## Screening crystals of two elements by elastic constant C44

The search is among 10 crystals of two elements. The target is an elastic constant C44 of 70.1 GPa, within 2.0 GPa. Calculations are made singly, with CHGNet 0.3.0 in the chgnet package. Earlier calculations give the following values of volume per atom for the candidates.

| candidate | structure | volume per atom (Å³) |
|---|---|---|
| Lu2O3 | R-3 | 14.445 |
| AlRu | CsCl type | 13.482 |
| Mg2Pd | antifluorite | 21.309 |
| Al2O3 | R-3 | 9.208 |
| MgZr3 | Cu3Au type | 22.560 |
| HgO | rock salt | 15.071 |
| YHg | CsCl type | 25.977 |
| WSi2 | P6_222 | 13.608 |
| TmMg3 | Cu3Au type | 24.846 |
| Rb2Se | antifluorite | 44.358 |

The choice is guided by earlier results for crystals of two elements. In these, a larger volume per atom mostly went with a lower elastic constant C44.

For MgZr3, taken first, an elastic constant C44 of 20.6 GPa is found. The result is too low. A smaller volume per atom is therefore sought. Al2O3 is chosen (9.208 Å³), and it gives 70.4 GPa. The target of 70.1 GPa is met by this crystal. The search stops here.